Our aim is a crystal with a Fermi velocity of 11.8 ×10⁵ m/s, within 0.4 ×10⁵ m/s, among 10 crystals of the Cu3Au type that contain copper. We calculate candidates one after the other with PBEsol in the unnamed plane-wave code. The table shows the mean nearest-neighbour distance of every candidate, taken from earlier calculations.

\begin{tabular}{lr}
\hline
candidate & mean nearest-neighbour distance (Å) \\
\hline
FeCu3 & 2.53 \\
Cu3Au & 2.62 \\
Cd3Cu & 2.93 \\
CuW3 & 2.74 \\
CuPt3 & 2.72 \\
CuMo3 & 2.72 \\
Al3Cu & 2.75 \\
CoCu3 & 2.51 \\
TiCu3 & 2.63 \\
InCu3 & 2.68 \\
\hline
\end{tabular}

Earlier results for crystals of the Cu3Au type that contain copper show that those with a larger mean nearest-neighbour distance mostly have a higher Fermi velocity, and this guides the choice. First we calculate Cu3Au and obtain 8.5 ×10⁵ m/s. To bring the value up, we take CuMo3, a crystal with a larger mean nearest-neighbour distance of 2.72 Å. The result is 6.3 ×10⁵ m/s. CuMo3 does not follow the rule of thumb: its result moves away from the target. Other factors besides mean nearest-neighbour distance play a part, and we keep searching. To bring the value up, we take Cd3Cu, a crystal with a larger mean nearest-neighbour distance of 2.93 Å. The result is 12.1 ×10⁵ m/s. This is the crystal in question, and the search ends after three runs.